This section looks for the strain along [001] under uniaxial stress at which the volume per atom of ZrTaCN (P4/mmm) comes to 11.52 Å³ (to within 0.01 Å³). The calculations use PBEsol in VASP 6.6.1. Only the settings -0.8, 0, +0.8 and +1.6 % are available for calculation.

A first calculation at −0.8 % yields 11.33 Å³.

The current value is too low. It is known that stretching a crystal usually gives it more volume, so the appropriate next step is +0.8 %, for which the value is 11.46 Å³.

From the last two runs, a linear estimate places the target near +1.54 %. The run at +1.6 %, the nearest available, yields 11.52 Å³.

The value lies inside the tolerance, so the search finishes with three runs.